At which biaxial strain in the (010) plane does the density of ZnBeTeSe (Pmm2) reach 5.16 g/cm³, within 0.01 g/cm³? Calculations with MACE-MPA-0 in MACE 0.3.16 can answer this. Runs were possible at a fixed set of settings only. These were -3, -2, -1 and 0 %.

The search begins at 0 %, with a result of 5.02 g/cm³.

The current value is too low. Here the physics helps, since stretching a crystal usually lowers its density. The next setting is therefore -2 %. It gives 5.16 g/cm³. The target is reached at -2 %, where the result is 5.16 g/cm³.